Setting the strain along [0001] under uniaxial stress to reach a chosen density in InSb (wurtzite)

We want to find the strain along [0001] under uniaxial stress at which the density of InSb (wurtzite) reaches 5.636 g/cm³, within 0.008 g/cm³. We answer this with calculations using r2SCAN in GPAW. Only the following settings are possible for the runs: -2.4, -1.2, 0, +1.2 and +2.4 %.

The first run is at -2.4 %. It gives 5.711 g/cm³. It is known that stretching a crystal usually lowers its density. The current value is too high, so the next setting was 0 %. This run gave 5.631 g/cm³. This is within the tolerance of the target, so the search ends.